Using PBE in VASP, we look for the biaxial strain in the (001) plane at which ZrTiZn2O6 (C2/m) has a minimum direct gap of 2.474 eV, give or take 0.008 eV. Calculations are available only at the following settings: -2, -1, 0, +1 and +2 %.

The search begins with a run at 0 %, which gives 2.498 eV.

The value is too high. With only one run we cannot tell the direction, so we try -1 % next and get 2.460 eV. Since -1 % and 0 % are neighbours and their results enclose 2.474 eV without either being within the tolerance, no available setting satisfies the criterion. The closest result, 2.460 eV, comes from -1 %. A straight line drawn between the two results meets the target at about -0.6 %.